**The mean nearest-neighbour distance of Cd2SeS (P3m1) as a function of biaxial strain in the (10-10) plane, with a search for a target value**

For Cd2SeS (P3m1), I want the biaxial strain in the (10-10) plane that puts the mean nearest-neighbour distance at 2.612 Å, within 0.001 Å. The runs use PET-OMat-S in UPET 0.3.1. My calculations cover 0, +0.8, +1.6 and +2.4 % and nothing else.

My first run is at 0 % and yields 2.606 Å. So far the result is too low, and stretching a crystal usually moves its atoms apart. I therefore tried +0.8 % next and got 2.612 Å. This result is within the tolerance, which ends the search after two runs.